# The biaxial strain in the (001) plane needed for a given mean nearest-neighbour distance of Al4N3F3 (C2)

Calculations with PBE in GPAW are used to find at which biaxial strain in the (001) plane the mean nearest-neighbour distance of Al4N3F3 (C2) equals 1.8763 Å, within 0.0008 Å. Calculations are available only at -2, -1, 0, +1 and +2 %.

The calculation at 0 %, the first in the series, gives 1.8860 Å. So far the value is too high. It is known that stretching a crystal usually moves its atoms apart, and this points to -1 % as the next setting. The calculation there gives 1.8815 Å. A linear estimate from the two latest runs gives about -2.2 %. Running at -2 %, the closest available setting, yields 1.8765 Å. Since the value is now within the tolerance, no further runs are needed. The search took three runs in all.